For AlInBi2 (P-4m2), a mean nearest-neighbour distance of 2.567 Å is wanted, with a tolerance of 0.004 Å. The share of Bi replaced by As is changed from run to run, and the mean nearest-neighbour distance is calculated each time with PBE in SIESTA. The choice of settings is limited, since a run can be set up only at 0, 12.5, 62.5, 87.5 and 100 %.

The search is started at 62.5 %, where 2.628 Å is obtained. Here the result lies too high. To find out which way to go, a second run is needed, and it is made at 100 %. A value of 2.554 Å is obtained. At 62.5 % and 100 %, one result is above the target and the other below it. A run at 87.5 %, between the two, gives 2.575 Å. Settings 87.5 % and 100 % are neighbours, and their results enclose the target, 2.567 Å. Neither of them is close enough, so the search ends without a match. The best result, 2.575 Å, is given by 87.5 %. By linear interpolation, the target would be reached at about 92 %.